### A target effective electron mass among crystals that contain chlorine

I wanted to find which of 12 crystals that contain chlorine has an effective electron mass of 1.048 mₑ, within 0.030 mₑ, calculating the effective electron mass for one candidate at a time with r2SCAN in VASP. The minimum direct gap of each candidate is known from earlier calculations and is listed below.

| candidate | minimum direct gap (eV) |
|---|---|
| MgZn3Cl8 (Immm) | 3.71 |
| Cd2Ge2N3Cl3 (R3) | 1.48 |
| Rb2AgBiCl6 (Fm-3m) | 3.17 |
| Cs2NaYCl6 (Fm-3m) | 5.65 |
| ScCdS2Cl (P2/m) | 1.65 |
| K2CdCl4 (I4/mmm) | 4.22 |
| MgHCl (P6_3/mmc) | 3.73 |
| Cs2BrCl (P4/mmm) | 5.37 |
| KBe2BCl2O3 (R32) | 6.40 |
| CsICl2 (R-3m) | 2.81 |
| Cd4P6ICl (C2) | 1.85 |
| KClO3 (R3m) | 5.59 |

Among crystals that contain chlorine, earlier results indicate that a larger minimum direct gap usually comes with a larger effective electron mass. This tells me which candidate to try.

Starting candidate: Cd4P6ICl, result 0.327 mₑ.

The result is below the target. Next came KClO3, with a larger minimum direct gap of 5.59 eV, which gave 1.054 mₑ.

This crystal is the one I was looking for.